This part asks at which biaxial strain in the (111) plane the volume per atom of CaMgGe (half-Heusler) comes to 24.570 Å³, with a tolerance of 0.050 Å³. To answer this, calculations were run with PBEsol in VASP. No settings other than -3, -2, -1 and 0 % can be used in the calculations.

A first run is made at 0 %, and it gives 25.201 Å³. At this stage the value is too high. Since stretching a crystal usually gives it more volume, the search moved to -2 %, and the calculation there gave 24.573 Å³. The result is within the tolerance, so the search is complete after two runs.